Among 9 crystals of space group Pm, we look for one with a formation energy of -1.13 eV/atom ± 0.02 eV/atom. Candidates are calculated one by one with PBE+D3(BJ) in VASP. Known mean nearest-neighbour distances of the candidates, from earlier calculations:

```json
[
  {"candidate": "Sn4Se3S5", "mean nearest-neighbour distance (Å)": 2.62},
  {"candidate": "Mo4TeSe6S", "mean nearest-neighbour distance (Å)": 2.51},
  {"candidate": "ZrHfTe3Se3", "mean nearest-neighbour distance (Å)": 2.73},
  {"candidate": "Mo4TeSeS6", "mean nearest-neighbour distance (Å)": 2.44},
  {"candidate": "VWMo2Se8", "mean nearest-neighbour distance (Å)": 2.52},
  {"candidate": "ReMo3Se4S4", "mean nearest-neighbour distance (Å)": 2.44},
  {"candidate": "TiW3Te3Se5", "mean nearest-neighbour distance (Å)": 2.58},
  {"candidate": "Al4Te2SeS", "mean nearest-neighbour distance (Å)": 2.46},
  {"candidate": "ZnCd2SnO4", "mean nearest-neighbour distance (Å)": 2.07}
]
```

The choice uses a trend from earlier results for crystals of space group Pm: where the mean nearest-neighbour distance is larger, the formation energy is mostly higher.

The first candidate is ReMo3Se4S4. Its formation energy comes out as -0.69 eV/atom. Since the value is too high, the next candidate has a smaller mean nearest-neighbour distance: ZnCd2SnO4, with 2.07 Å. Result: -1.14 eV/atom. With this result the target -1.13 eV/atom is met, and this crystal is the answer.